The question here was which of the 15 crystals of space group Cmcm reaches a net spin moment per atom of 0.95 μB to within 0.03 μB. I used r2SCAN in VASP and calculated the candidates one after the other. Earlier calculations give the volume per atom for every candidate. I list them below.

| candidate | volume per atom (Å³) |
|---|---|
| SrCuO2 | 14.32 |
| CoSO4 | 11.03 |
| NaV2O5 | 13.99 |
| CrNO4 | 13.62 |
| CrAsO4 | 11.15 |
| CrSbO4 | 12.21 |
| TiCu2 | 13.11 |
| FeB | 8.07 |
| MgVO3 | 13.86 |
| VCrO4 | 11.53 |
| VMnCuO4 | 11.43 |
| VFeO4 | 11.85 |
| CrHO2 | 8.41 |
| NbCrO4 | 12.55 |
| CrPO4 | 10.29 |

For crystals of space group Cmcm, earlier results suggest that the net spin moment per atom is mostly smaller when the volume per atom is larger. I used this rule to pick candidates.

I started with VFeO4, which gave 0.83 μB. Since the result was below the target, I moved to a smaller volume per atom and tried CoSO4 (11.03 Å³), which gave 0.50 μB. With CoSO4, the search moved away from the target instead of closer, so the volume per atom is not all that counts. I still went on with the search. To bring the result up, I went to FeB, which has a smaller volume per atom (8.07 Å³). Its result was 0.96 μB. This crystal matches the target of 0.95 μB within the tolerance, which ended my search.